A target mean nearest-neighbour distance among crystals of space group Cmmm

The workflow calculates the mean nearest-neighbour distance of 12 crystals of space group Cmmm, one at a time. It stops when a result lies within 0.040 Å of 2.119 Å. The calculations use PET-MAD-S 1.6 in UPET.

For all candidates, the mean atomic mass is known in advance. It is listed in the following table.

```
candidate  mean atomic mass (u)
MgPdF4                    34.45
BaCd2S3                   76.39
Li3SbTe4                  81.62
Ta3Nb                    158.94
ZrTi2NbN4                 41.99
Ti2Nb2CN3                 41.95
TiGeO4                    30.75
GaIn3S4                   67.80
Ti2NbCo9                  59.92
InSbS2O2                  55.45
InCd                     113.61
CaMgF4                    23.40
```

In earlier results for crystals of space group Cmmm, the mean atomic mass and the mean nearest-neighbour distance mostly rise together. Candidates with a higher mean atomic mass are therefore expected to have a larger mean nearest-neighbour distance. This guides the choice.

The first candidate is MgPdF4. Its mean nearest-neighbour distance comes out as 1.982 Å. The target is higher than this result. The next choice is ZrTi2NbN4, whose mean atomic mass is higher, at 41.99 u. It gives 2.188 Å. Since the value is too high, the next crystal needs a lower mean atomic mass. Ti2Nb2CN3 has a mean atomic mass of 41.95 u. Its calculated value is 2.145 Å. This crystal is the one that was looked for. The search ends here.